At what biaxial strain in the (0001) plane does NaNbSe2 (P6_3/mmc) reach a mean nearest-neighbour distance of 2.7322 Å, within 0.0020 Å? To find out, I run calculations with MACE-MPA-0 in MACE 0.3.16. For reference, the settings that can be run are -2.4, -1.2, 0, +1.2 and +2.4 %. Values in between cannot be computed directly.

The run at 0 % comes out at 2.7199 Å. The value so far is too low. Since stretching a crystal usually moves its atoms apart, the next run moves to +1.2 %, which gives 2.7315 Å. That is close enough to the target of 2.7322 Å, and the search stops after two runs.